## Finding the biaxial strain in the (001) plane that gives Al3Cu4 (C2/m) a chosen volume per atom

In this example we want to find the biaxial strain in the (001) plane at which the volume per atom of Al3Cu4 (C2/m) comes to 13.003 Å³, within 0.020 Å³. We answer this with calculations using EAM in LAMMPS 22 Jul 2025. Only -2, -1, 0, +1 and +2 % are available as settings for the runs, and any answer must be chosen from among them.

We begin with a first run at 0 %, which gives 12.812 Å³. With a value that is too low, we can use what physics tells us to pick the next setting. In this case stretching a crystal usually gives it more volume, which points toward +1 %, and that setting gives 12.915 Å³. The last two runs define a straight line that crosses the target at around +1.9 %. At +2 %, the closest setting to that, the result is 13.001 Å³. The result lies within the tolerance, which means the search is finished. Reaching 13.003 Å³ took three runs.